### Finding the biaxial strain in the (0001) plane that gives Al2Ga3InSb6 (P31m) a chosen density

This section searches for the biaxial strain in the (0001) plane that gives Al2Ga3InSb6 (P31m) a density of 5.031 g/cm³, within 0.020 g/cm³, using MACE-MPA-0 in MACE 0.3.16. Runs are limited to -2.4, -1.2, 0, +1.2 and +2.4 %, and no other setting can be chosen.

At 0 %, the first calculation gives 4.986 g/cm³. So far the result is too low, and stretching a crystal usually lowers its density. The search therefore moves to -2.4 %, on the side that corrects this, and obtains 5.160 g/cm³.

Since the results at -2.4 % and 0 % bracket the target, we try -1.2 %, which lies between them, and get 5.072 g/cm³. Since -1.2 % and 0 % are neighbours and their results enclose 5.031 g/cm³ without either being within the tolerance, no available setting satisfies the criterion. The closest result, 5.072 g/cm³, comes from -1.2 %. A straight line drawn between the two results meets the target at about -0.6 %.